We need the biaxial strain in the (0001) plane that brings the in-plane stress of Si3Ge3N8 (P-6) to 8.33 GPa, within 0.90 GPa. Runs are made with PBE+D3 in CP2K 2026.2. Results can be obtained only for -2, -1, +1 and +2 %.

First run, at +1 %: 4.40 GPa. The value so far is too low. Since more stretching needs more tensile stress, the next setting is +2 %. It gives 8.60 GPa. The target was 8.33 GPa. This result is within the tolerance, so the search stops. Between the runs, the interpolated setting for 8.33 GPa is about +1.94 %.